We seek, among 14 crystals of space group P-3m1, one whose minimum direct gap is 7.0 eV within 0.1 eV, calculating the minimum direct gap of one candidate at a time with PBEsol in the unnamed code. Earlier calculations give the following values of formation energy for the candidates.

| candidate | formation energy (eV/atom) |
|---|---|
| In2AuCl3 | -0.435 |
| Y2S3 | -2.058 |
| Ba2SrTi3O9 | -3.230 |
| Y2O3 | -3.608 |
| In2O3 | -1.493 |
| BaCa2F6 | -3.892 |
| LaYAl2O6 | -3.203 |
| Y2Se3 | -1.776 |
| Y2InN3 | -1.181 |
| Ti3SnPb2O9 | -2.338 |
| BaSr2Ti3O9 | -3.242 |
| ScGa2InO6 | -2.283 |
| YGa2InO6 | -2.282 |
| MgSc2HfO6 | -3.221 |

Earlier results for crystals of space group P-3m1 show that those with a higher formation energy mostly have a smaller minimum direct gap. This guides the choice among the candidates. The first candidate is MgSc2HfO6. Its minimum direct gap: 3.4 eV. Too low. Next candidate, lower in formation energy: BaCa2F6 (-3.892 eV/atom), with 7.0 eV. This crystal is the one sought, and the search ends.